The share of Se replaced by Te is sought at which ZnIn2Se4 (I-42m) has a lattice parameter c of 11.39 Å (tolerance 0.04 Å). Runs are done with PBE+D3(BJ) in SIESTA. Only 0, 25, 50, 75 and 100 % are available as settings for the runs.

A first run at 75 % gives a value of 12.04 Å.

The value exceeds the target. To establish which way to go, a run at 50 % follows. It gives 11.71 Å.

A straight line through the two latest points meets the target near 26 %, so 25 % is chosen. Result: 11.62 Å.

Correct direction, insufficient step. Continuing to 0 % gives 11.38 Å.

The search ends here, since the result is close enough to the target. Total: four runs.

An interpolation between the runs places exactly 11.39 Å at about 1.0 %.